Which biaxial strain in the (111) plane yields the wanted mean nearest-neighbour distance for Sr2HfTiO6 (Fm-3m)

Task: find the biaxial strain in the (111) plane at which the mean nearest-neighbour distance of Sr2HfTiO6 (Fm-3m) reaches 2.1613 Å, within 0.0007 Å. Calculations with PBE in VASP answer this. The available settings are 0, +0.8, +1.6 and +2.4 %, and nothing in between can be run.

A first calculation at +1.6 % returns 2.1635 Å.
Current value: too high. It is known that stretching a crystal usually moves its atoms apart. Accordingly, +0.8 % comes next and gives 2.1601 Å.
No setting hits the target. +0.8 % and +1.6 % are neighbours, and 2.1613 Å lies between their results, but neither result is within the tolerance. Closest is +0.8 %, with 2.1601 Å. A straight line between the two reaches 2.1613 Å at about +1.08 %.